### Pressure as a control on the elastic constant C12 of Al2O3 (R-3c)

This section traces a search for the pressure at which the elastic constant C12 of Al2O3 (R-3c) equals 155.86 GPa, within 0.90 GPa, based on PET-OMAD-S calculations performed in UPET 0.3.1. Calculations are available only at the following settings: 0, 1.5, 3, 4.5 and 6 GPa.

The search opens with a run at 0 GPa, which gives 147.03 GPa. With the extreme setting already giving too low a value, the search can only proceed in one direction. The next run therefore uses 3 GPa, and the value it gives is 155.81 GPa. That result is close enough to the target, so no further runs are needed. In total the search took two runs.